Which biaxial strain in the (0001) plane gives Ge3C (P3m1) the wanted strain normal to the plane

We searched for the biaxial strain in the (0001) plane that gave Ge3C (P3m1) a strain normal to the plane of −0.84 %, within 0.09 %. The calculations used GFN1-xTB in tblite. The answer had to come from runs at -1.6, -0.8, +0.8 and +1.6 %. Those were the only settings allowed.

First we tried −0.8 %. That gave 0.42 %. A crystal that is stretched in a plane usually gets thinner across it. The value so far was too high, so this fixed the side to search. We ran +0.8 % and obtained −0.44 %. Fitting a straight line to the last two points gave about +1.54 %. At +1.6 %, the nearest available setting, the value was −0.84 %. This was within the tolerance. The search stopped.

The table below lists all runs in the order they were made.

| strain (%) | normal strain (%) |
|---|---|
| −0.8 | 0.42 |
| 0.8 | −0.44 |
| 1.6 | −0.84 |